The goal is a volume per atom of 13.854 Å³ for Ba2LuCu3O6 (P4/mmm), within 0.020 Å³, by adjusting the biaxial strain in the (001) plane. The runs below were done with PBEsol in the unnamed plane-wave code. The set of settings is fixed at -2.4, -1.6, -0.8 and 0 %, and runs outside that set are not possible.

I started at 0 %, which gives 14.240 Å³.
The value so far is too high. Since stretching a crystal usually gives it more volume, the next setting to try is -0.8 %, which gives 14.104 Å³.
The linear estimate from the last two runs is about -2.27 %. The nearest setting I can use is -2.4 %, and it gives 13.860 Å³.
That counts as a match for the target, and the search is finished after three runs.